The task was to find which of 11 crystals that contain indium has a band gap of 2.1 eV, within 0.1 eV. The band gap was calculated for one candidate at a time with HSE06@PBE in GPAW. The crystal structures had been relaxed with PBE beforehand. The candidates and their known mean atomic mass were as follows.

| candidate | structure | mean atomic mass (u) |
|---|---|---|
| AlInAsP | Pmm2 | 61.9 |
| InAgS2 | I-42d | 71.7 |
| Al3InAs4 | P-43m | 61.9 |
| Ga3InO6 | R-3 | 42.0 |
| Al5GaInAs6P | Cm | 57.1 |
| AlGa3In2P6 | C2 | 54.3 |
| Al2Ga2InAs5 | Imm2 | 68.3 |
| In2Ge2O7 | C2/m | 44.3 |
| InAlN2 | Pmn2_1 | 42.5 |
| InAlN2 | R-3m | 42.5 |
| AlGa2In2N5 | Imm2 | 46.6 |

Previous results for crystals that contain indium had shown that a higher mean atomic mass was mostly accompanied by a smaller band gap, and the next pick was based on this.

The initial candidate, Ga3InO6, yielded a band gap of 3.3 eV. Too high. The next candidate, Al5GaInAs6P, had a higher mean atomic mass (57.1 u) and gave 1.9 eV. By linear estimate, the target corresponded to a mean atomic mass of about 54.9 u. AlGa3In2P6 was the closest remaining match at 54.3 u and gave 2.1 eV. The requirement was met, and no further crystals were examined.